We wanted to find the thickness of a film with (001) faces at which AlCoRu (Cmcm) had a density of states near the Fermi level of 1.262 states/eV per atom, give or take 0.020 states/eV per atom. For that we ran PBEsol in VASP 6.6.1. Only the settings 4.2, 6.4, 8.5 and 10.6 Å are admissible for the calculations.

We opened with a run at 8.5 Å. It returned 1.158 states/eV per atom. The value so far was too low. One point could not tell us the direction, so a second run at 4.2 Å was needed, and it gave 1.397 states/eV per atom. We had the target bracketed by 4.2 Å and 8.5 Å, so we picked 6.4 Å from the range between them and got 1.269 states/eV per atom. This was close enough to 1.262 states/eV per atom, so no further runs were needed.